Finding the strain along [001] under uniaxial stress that gives ScCuTeS (Pmm2) a target volume per atom

At which strain along [001] under uniaxial stress does the volume per atom of ScCuTeS (Pmm2) reach 21.43 Å³, within 0.02 Å³? Calculations with rSCAN in GPAW 26.7.0 answer this. Runs are possible only at -3, -2, -1 and 0 %.

The first run, at -1 %, gives 21.54 Å³.

It is known that stretching a crystal usually gives it more volume. As the value so far is too high, -3 % is chosen next and yields 21.35 Å³.

Drawing a straight line through the last two runs puts the target at about -2.2 %. The run at -2 %, nearest to it, gives 21.44 Å³.

This is within the tolerance, so the search ends.